### Mg2GaNi3 (R-3m): strain along [1-100] under uniaxial stress needed for a given volume per atom

The strain along [1-100] under uniaxial stress is sought at which the volume per atom of Mg2GaNi3 (R-3m) comes to 13.23 Å³, to within 0.02 Å³. Runs use LDA with SIESTA 5.4.2. The answer is limited to the computed settings, which are 0, +1.5, +3 and +4.5 %.

At 0 %, the starting point, the result is 13.04 Å³. The value so far is too low. Since stretching a crystal usually gives it more volume, the next run uses +3 %, which gives 13.24 Å³.

The result lies within the tolerance, and the search stops here. Interpolating between runs gives about +2.85 % for exactly 13.23 Å³.